**Finding a wanted formation energy among crystals of space group C2**

The search covers 16 crystals of space group C2 for a formation energy of -2.735 eV/atom, within 0.100 eV/atom. Each candidate is run separately with PBEsol in the unnamed plane-wave code.

Earlier calculations already provide the mean nearest-neighbour distances of the candidates, shown here:

| candidate | mean nearest-neighbour distance (Å) |
|---|---|
| HfTiSi2Ge2 | 2.62 |
| Mg6TeS5 | 2.47 |
| GeSnO4 | 1.83 |
| NiAuSn6Bi2 | 2.74 |
| La2AuPt3Si2Sn2 | 2.67 |
| ScInSi2O7 | 1.72 |
| Ga3In2As5 | 2.49 |
| Zn2Sn2AsP3 | 2.41 |
| RbCuH2O2 | 1.41 |
| Al2Cu2SeS3 | 2.28 |
| NiPd5C2 | 1.98 |
| ZrNiSi2Ge2 | 2.58 |
| HfZnSi2O7 | 1.70 |
| Al4GaIn5Sb8As2 | 2.66 |
| Ga2Ag2TeSe3 | 2.50 |
| Li2Nb2N3F3 | 1.89 |

The choice is guided by earlier results for crystals of space group C2: a larger mean nearest-neighbour distance has mostly come with a higher formation energy.

First candidate: Li2Nb2N3F3, with a formation energy of -1.847 eV/atom. The result is too high. Next comes HfZnSi2O7, whose mean nearest-neighbour distance is smaller (1.70 Å). It gives -2.769 eV/atom. This is the crystal that was wanted, and the search ends.